This section finds the strain along [0001] under uniaxial stress at which the band gap of Ga3InO6 (R3) comes to 3.434 eV, within 0.008 eV, using calculations with HSE06@PBE in GPAW 26.7.0. Structural relaxation was done beforehand with PBE, a different method from that of the calculations themselves. Calculations are available only at -1.2, 0, +1.2 and +2.4 %.

The search begins at -1.2 %, which gives 3.471 eV. The search began at the end of the range of settings, where the result came out too high. This leaves settings on one side only. With 0 % the calculation gives 3.432 eV. That is close enough to the target of 3.434 eV, and the search stops here. Between the runs, a value of exactly 3.434 eV would lie at roughly -0.06 %.